Among 13 point defects in crystals that contain lithium, we seek a crystal whose substitution energy equals 2.4 eV to within 0.2 eV. Candidates are calculated one after the other with r2SCAN, using the unnamed plane-wave code. The change in volume per atom of each candidate is known from earlier calculations and is listed in the following table.

| candidate | crystal structure | defect | change in volume (%) |
|---|---|---|---|
| Ac4LiHgGe2 | R-3m | Mg-doped, cell of 32 atoms | 0.0 |
| Ca3LiMgB3N6 | R-3m | C-doped, cell of 28 atoms | 1.4 |
| Sr3LiSbO6 | R-3c | Mn-doped, cell of 44 atoms | 1.5 |
| LiAlO2 | P4_12_12 | Zn-doped, cell of 32 atoms | 3.1 |
| Li2ZrTeO6 | R3 | Cu-doped, cell of 40 atoms | 0.9 |
| LiInO | P4/mmm | F-doped, cell of 24 atoms | 1.5 |
| LiAsSe2 | C2/m | P-doped, cell of 32 atoms | −0.4 |
| Li7Pb2 | Cmmm | Sb-doped, cell of 36 atoms | −0.5 |
| LiC | Immm | Ca-doped, −1% biaxial strain in the (001) plane, cell of 64 atoms | 1.9 |
| LiNb3O8 | Cmcm | Zn-doped, cell of 48 atoms | 0.1 |
| LiAuS | Fddd | Cd-doped, cell of 24 atoms | 3.3 |
| Li2O | Pnma | Cd-doped, cell of 48 atoms | 6.5 |
| Li2MgBi | P4/mmm | Sb-doped, cell of 32 atoms | −0.8 |

Earlier results for point defects in crystals that contain lithium show that those with a larger change in volume per atom mostly have a higher substitution energy. This guides the choice of the next candidate.

For Cd-doped Li2O, the first candidate, the calculation gives 5.0 eV.

The result exceeds the target. The next candidate is therefore Zn-doped LiAlO2, whose change in volume per atom is smaller at 3.1 %. Its result is 4.4 eV.

Since the value is too high, the search moves to a smaller change in volume per atom and takes C-doped Ca3LiMgB3N6 (1.4 %), which yields 4.1 eV.

Too high a result calls for a smaller change in volume per atom. The candidate Mg-doped Ac4LiHgGe2, at 0.0 %, gives 1.2 eV.

By a linear estimate, the target corresponds to a change in volume per atom of about 0.6 %. The candidate nearest to this, Cu-doped Li2ZrTeO6 at 0.9 %, yields 3.5 eV.

Joining the two most recent results by a straight line indicates a change in volume per atom of about 0.5 %. Among those left, Zn-doped LiNb3O8 (0.1 %) lies nearest and gives 2.4 eV.

Since this crystal matches the target of 2.4 eV, the search concludes with it.